For MgZrTiO5 (Cmc2_1), we search for the pressure that gives a lattice parameter c of 10.1526 Å within 0.0100 Å. The runs use PBEsol in Quantum ESPRESSO. Calculations are available only at 0, 2, 4 and 8 GPa.

At 0 GPa, the result is 10.1725 Å. The value so far is too high. Since pressure usually shortens the lattice parameters, the next run uses 4 GPa. It gives 10.0642 Å. The target lies between the results at 0 GPa and 4 GPa. The next run, at 2 GPa, gives 10.1173 Å. No setting meets the tolerance. The target of 10.1526 Å lies between the results for 0 GPa and 2 GPa, two neighbouring settings. The closer one is 0 GPa, with 10.1725 Å. A straight line between the two results reaches the target near 0.7 GPa.